### Finding the pressure that gives Be (hcp) the wanted elastic constant C12

Here we search for the pressure at which the elastic constant C12 of Be (hcp) equals 42.0 GPa to within 0.7 GPa, using PBEsol in Quantum ESPRESSO. Calculations are only available at the following settings: 0, 1.5, 3, 4.5 and 6 GPa.

The first run, at 0 GPa, gives 32.2 GPa. A first run at the outermost setting gave a value that was too low. The only way to go from there is toward the other end, so we tried 1.5 GPa next and got 35.5 GPa. The linear estimate from the last two runs is about 4.5 GPa. The nearest setting we can use is 4.5 GPa, and it gives 42.4 GPa. That is within the tolerance, so the search stops here.